# Crystals that contain fluorine: search by density

The goal is a density of 4.891 g/cm³, within 0.100 g/cm³, among 13 crystals that contain fluorine. We calculate candidates one by one with PET-OMat-S in UPET 0.3.1.

For each candidate we already know the mean atomic mass, as listed below.

| candidate | structure | mean atomic mass (u) |
|---|---|---|
| KCrF3 | C2/m | 29.6 |
| Cs2InTlF6 | Fm-3m | 69.9 |
| NaCoF3 | Cmcm | 27.8 |
| KNiF3 | P4/mmm | 31.0 |
| LuF3 | P-3m1 | 58.0 |
| MgF2 | P3_121 | 20.8 |
| Cs2RbBiF6 | Fm-3m | 67.4 |
| VF2 | rutile | 29.6 |
| CaMgF4 | P4/mmm | 23.4 |
| NaBF4 | Cmcm | 18.3 |
| RbCuF3 | cubic perovskite | 41.2 |
| CsCdIF2 | Pmmm | 82.0 |
| MgZnF4 | I4_1/a | 27.6 |

For crystals that contain fluorine, earlier results link a higher mean atomic mass to a higher density in most cases, and we pick candidates accordingly.

The first candidate is NaBF4, and its density comes out as 2.408 g/cm³.

We need a higher result, so we take Cs2RbBiF6, with a higher mean atomic mass of 67.4 u. The calculation gives 4.521 g/cm³.

Fitting a straight line to the last two results gives about 76.0 u for the mean atomic mass. The closest candidate left is CsCdIF2 (82.0 u), which yields 4.885 g/cm³.

This crystal meets the target of 4.891 g/cm³, so the search ends after three runs.